We sought the biaxial strain in the (11-20) plane at which the density of CuAg (P3m1) reaches 10.09 g/cm³, within 0.01 g/cm³, using PBEsol calculations in GPAW. Runs can be carried out only at -2.25, -1.5, -0.75 and 0 %, with no intermediate settings.

The first run, at 0 %, gives 9.98 g/cm³. With the current value too low, the choice of the next setting follows from the fact that stretching a crystal usually lowers its density. Accordingly, -1.5 % is calculated next and yields 10.09 g/cm³. The target is met at -1.5 %, where we obtain 10.09 g/cm³, after a total of two runs.